**GaInN2 (Pmc2_1): the strain along [010] under uniaxial stress required for a given band gap**

For GaInN2 (Pmc2_1), the strain along [010] under uniaxial stress was sought at which the band gap equals 0.453 eV, within 0.006 eV. The answer was obtained from PBEsol calculations in VASP. Calculations are restricted to the settings -1.5, -0.75, 0, +0.75 and +1.5 %, and no others can be run.

At −1.5 %, the first run gave 0.535 eV. Since the first run already used an extreme setting and its value came out too high, the search could only continue in one direction. The next run was made at 0 %, which gave 0.483 eV. A straight line through the last two runs reaches the target at about +0.87 %. The nearest available setting, +0.75 %, was run next and gave 0.455 eV. The tolerance is met by this value, so the search was concluded.